### Search of caesium vacancies for a target defect formation energy

This memo records a search among 12 caesium vacancies for a defect formation energy of 5.8 eV within 0.2 eV, calculating one candidate at a time with PBE in VASP 6.6.1.

For each candidate, maximum shift of a host atom is already available from earlier calculations:

```json
[
  {"candidate": "CsGaS2", "crystal structure": "C2/c", "defect": "Cs vacancy, cell of 31 atoms", "max. shift of a host atom (Å)": 0.40},
  {"candidate": "CsRbGeF6", "crystal structure": "F-43m", "defect": "Cs vacancy, cell of 35 atoms", "max. shift of a host atom (Å)": 0.06},
  {"candidate": "CsRb", "crystal structure": "P4/mmm", "defect": "Cs vacancy, cell of 31 atoms", "max. shift of a host atom (Å)": 0.29},
  {"candidate": "CsRbH2", "crystal structure": "R-3m", "defect": "Cs vacancy, cell of 27 atoms", "max. shift of a host atom (Å)": 0.27},
  {"candidate": "Cs2O", "crystal structure": "R-3m", "defect": "Cs vacancy, cell of 35 atoms", "max. shift of a host atom (Å)": 0.46},
  {"candidate": "CsClO4", "crystal structure": "F-43m", "defect": "Cs vacancy, cell of 23 atoms", "max. shift of a host atom (Å)": 0.01},
  {"candidate": "Cs2Se5", "crystal structure": "P2_12_12_1", "defect": "Cs vacancy (9-fold site), cell of 27 atoms", "max. shift of a host atom (Å)": 0.34},
  {"candidate": "CsI", "crystal structure": "CsCl type", "defect": "Cs vacancy, cell of 31 atoms", "max. shift of a host atom (Å)": 0.25},
  {"candidate": "CsAuBr3", "crystal structure": "I4/mmm", "defect": "Cs vacancy, cell of 29 atoms", "max. shift of a host atom (Å)": 0.15},
  {"candidate": "Cs3Y3N2", "crystal structure": "P-62m", "defect": "Cs vacancy, cell of 23 atoms", "max. shift of a host atom (Å)": 0.53},
  {"candidate": "Cs2HgO2", "crystal structure": "I4/mmm", "defect": "Cs vacancy, −2% biaxial strain in the (001) plane, cell of 24 atoms", "max. shift of a host atom (Å)": 0.27},
  {"candidate": "CsPt2Se3", "crystal structure": "R-3m", "defect": "Cs vacancy, cell of 23 atoms", "max. shift of a host atom (Å)": 0.14}
]
```

The choice of candidate follows a trend seen in earlier results for caesium vacancies. There, a larger maximum shift of a host atom mostly comes with a lower defect formation energy.

The first candidate is the Cs vacancy in CsPt2Se3, with a defect formation energy of 2.7 eV. Since the value falls short of the target, the Cs vacancy in CsClO4 is chosen next for its smaller maximum shift of a host atom of 0.01 Å. Result: 5.8 eV. This crystal satisfies the requirement, so no further candidates are checked. Total: two runs.